# A search over the thickness of a hydrogen-capped film with (0001) faces for a desired band gap in C (P6_3/mmc)

The aim is to determine the thickness of a hydrogen-capped film with (0001) faces at which the band gap of C (P6_3/mmc) reaches 2.463 eV to within 0.020 eV. The question is addressed through calculations with PBEsol in ABINIT 10.8.3. Runs were possible at 6.2, 10.4, 14.6 and 18.7 Å only, and the discussion below is confined to these settings.

At 6.2 Å, the initial calculation yields a value of 2.619 eV.
The value obtained at the extreme setting used first is too high. This leaves only the settings on one side to be examined, beginning with 14.6 Å, for which the calculation gives 2.348 eV.
As the target is enclosed by the results at 6.2 Å and 14.6 Å, the search continues at 10.4 Å, which lies within this interval, and gives 2.462 eV.
This is sufficiently close to the target value of 2.463 eV, and the search ends here.